### Search over share of O replaced by N for a given lattice parameter b of BaHf2PbO6 (Pmm2)

The aim is to find the share of O replaced by N at which the lattice parameter b of BaHf2PbO6 (Pmm2) reaches 8.3786 Å, to within 0.0090 Å. This is answered with MACE-MPA-0 calculations in MACE. Calculations can be run only at the following settings: 0, 4.17, 8.33 and 16.67 %.

At 8.33 %, the starting point, the result is 8.4600 Å. Too high so far. A second run, needed to establish the direction, is made at 4.17 % and returns 8.4182 Å. The last two points, joined by a straight line, meet the target at around 0.2 %. Taking the nearest available setting, 0 %, the result is 8.3789 Å. That lies within tolerance of the target of 8.3786 Å, and the search stops after three runs.